At which pressure does the lattice parameter a of MnFeNiO4 (Imma) reach 5.77 Å, within 0.01 Å? This is answered by calculations with PBEsol in VASP. The possible settings for a run are limited to 0, 2.5, 5 and 7.5 GPa, so the answer has to be found among these values.

A first calculation at 0 GPa returns 5.82 Å. So far the result is too high. It is known that pressure usually shortens the lattice parameters. The search therefore continues with 2.5 GPa, and the calculation returns 5.79 Å. A straight line through the last two runs reaches the target at about 4.2 GPa. The nearest available setting is 5 GPa, which gives 5.77 Å. That is within the tolerance, and no further run is needed.